### Crystals of space group R-3: selection by shortest interatomic distance

Among 12 crystals of space group R-3, a crystal with a shortest interatomic distance of 2.011 Å, to within 0.030 Å, was sought. Candidates were calculated one after another with PBEsol, using the unnamed plane-wave code. The mean atomic mass of each candidate was already known and is listed in the following table.

| candidate | mean atomic mass (u) |
|---|---|
| TiZnO3 | 32.2 |
| ZnSnO3 | 46.4 |
| LiVC2O6 | 17.8 |
| Mo6PbS8 | 69.3 |
| Ba2TaBiO6 | 76.1 |
| Al2O3 | 20.4 |
| Mo3S4 | 59.4 |
| Mo3Se4 | 86.2 |
| TiGeO3 | 33.7 |
| ZnGeO3 | 37.2 |
| Mo3Te4 | 114.0 |
| MnZnF6 | 29.3 |

For crystals of space group R-3, previous results indicated that the mean atomic mass and the shortest interatomic distance mostly rose together, those with a higher mean atomic mass having a larger shortest interatomic distance. This informed the selection.

1. Mo3Te4 was calculated first, and its shortest interatomic distance was found to be 2.671 Å.
2. Being too high, the result led to the choice of Mo6PbS8, a crystal with a lower mean atomic mass of 69.3 u, which yielded 2.372 Å.
3. To lower the result, a candidate with a lower mean atomic mass was selected, namely ZnGeO3 (37.2 u). It gave 1.881 Å.
4. By a linear estimate from the two latest results, the target corresponds to a mean atomic mass of about 45.7 u. The closest remaining candidate, ZnSnO3 at 46.4 u, yielded 2.024 Å.

This crystal matched the target of 2.011 Å, and the search ended after four runs.